### Which of the crystals that contain hafnium had the formation energy we wanted

Here the task was to find, among 12 crystals that contain hafnium, a crystal with a formation energy of -2.65 eV/atom (tolerance 0.10 eV/atom). We worked through them one by one with PBE calculations in CP2K 2026.2. The table below gave the mean nearest-neighbour distance for every candidate, taken from earlier calculations.

| candidate | structure | mean nearest-neighbour distance (Å) |
|---|---|---|
| HfMoS5 | Pm | 2.3694 |
| HfSiO4 | P-4m2 | 1.8755 |
| Hf3InN4 | Pm-3m | 2.2965 |
| LuHf | WC type | 3.2358 |
| HfAl | WC type | 2.9946 |
| Sr3Zr2HfO9 | P4/mmm | 2.2490 |
| HfTaMoC3 | C2/c | 2.2163 |
| HfSiGeSnO8 | P-1 | 1.8857 |
| Hf12CoAgBi4 | P-62m | 2.8342 |
| HfTaVC3 | C2/c | 2.1742 |
| Hf2Si3C5 | R3m | 1.9448 |
| ZrHf3S8 | P-42m | 2.5263 |

We relied on a trend from earlier results for crystals that contain hafnium: a larger mean nearest-neighbour distance mostly came with a higher formation energy.

We started with HfTaVC3, which gave -0.72 eV/atom.

That was too high, so the next crystal had a smaller mean nearest-neighbour distance. It was HfSiO4, with 1.8755 Å, and it gave -2.62 eV/atom.

This was the crystal we wanted, so we stopped there.